I am looking for a crystal among 11 crystals that contain aluminium whose minimum direct gap is 2.572 eV, within 0.200 eV. Each candidate is calculated in turn with HSE06 in VASP. These calculations start from structures relaxed earlier with LDA. The candidates and their known mean atomic masses are:

```
candidate           mean atomic mass (u)
La2ScAlO6 (R-3)                     44.6
Al2SbAs (R3m)                       62.7
LuSc2AlO6 (R3)                      38.8
AlSb (zinc blende)                  74.4
GaAlAs2 (R3m)                       61.6
GaAl3N4 (P-43m)                     25.8
La2YAlO6 (R-3)                      49.0
AlN (wurtzite)                      20.5
LaAl2BiO6 (R32)                     49.8
Al3Ga2As5 (R3m)                     59.5
Al3BAs4 (R3m)                       48.9
```

For crystals that contain aluminium, earlier results suggest that a higher mean atomic mass mostly goes with a smaller minimum direct gap, and the choice of candidates follows this. The calculation for GaAl3N4, the first candidate, gives 4.679 eV. Since the value is too high, a higher mean atomic mass is needed. La2ScAlO6 has 44.6 u and gives 6.225 eV. The result for La2ScAlO6 goes against the guide, so mean atomic mass cannot be the only factor. The search continues from here. Since the value is too high, a higher mean atomic mass is needed. AlSb has 74.4 u and gives 2.603 eV. That matches the target of 2.572 eV, and the search stops after three runs.